# Strain along [100] under uniaxial stress and the uniaxial stress of KMoS2 (P-1)

For KMoS2 (P-1), the strain along [100] under uniaxial stress is varied until the uniaxial stress lies within 0.30 GPa of 2.50 GPa. The uniaxial stress at each setting is calculated with PBE in SIESTA. Runs are available only at -2, -1, +1 and +2 %.

The search starts at -1 %, where the value is -1.31 GPa. The last result is too low. Given that more stretching needs more tensile stress, the search continues with +1 %. The result there is 1.21 GPa. From the last two runs, a straight line places the target at roughly +2.0 %, so the nearest available setting, +2 %, is run next and gives 2.38 GPa. The search is complete after three runs, since this value is within the tolerance.